The search concerns 9 crystals that contain selenium, and the goal is an effective hole mass of 0.39 mₑ, within 0.02 mₑ. With PBEsol in GPAW 26.7.0, the candidates are calculated one at a time.

The table that follows lists the minimum direct gap of each candidate, taken from earlier calculations.

| candidate | structure | minimum direct gap (eV) |
|---|---|---|
| La8Se3N4O3 | Pm | 1.44 |
| Zn6TeSeS4 | R3 | 1.40 |
| AlGaCu2Te2Se2 | C2 | 0.42 |
| NaLiY2Se4 | Cm | 1.40 |
| CaZn2SeS2 | P3m1 | 1.59 |
| MgPbSeS | P3m1 | 1.69 |
| CdCu2SiSe2S2 | Fmm2 | 0.71 |
| CsYSe2 | R-3m | 2.38 |
| Zn2CdTeSe2 | P3m1 | 0.53 |

In the search that follows, one guide is the trend seen earlier for crystals that contain selenium: where the minimum direct gap is larger, the effective hole mass is mostly larger as well.

A first calculation, for CaZn2SeS2, yields an effective hole mass of 0.46 mₑ. With the last value too high, La8Se3N4O3 is taken next, as its minimum direct gap (1.44 eV) is smaller. The calculation yields 1.20 mₑ. Against expectation, the calculation for La8Se3N4O3 leads away from the target. Since the minimum direct gap does not account for everything, more candidates have to be tried. With the last value too high, AlGaCu2Te2Se2 is taken next, as its minimum direct gap (0.42 eV) is smaller. The calculation yields 0.17 mₑ. The linear estimate from the last two results is a minimum direct gap of about 0.64 eV. Closest to this among those left is CdCu2SiSe2S2 at 0.71 eV, giving 0.37 mₑ. Here the target of 0.39 mₑ is met, and the crystal in question has been found after four runs.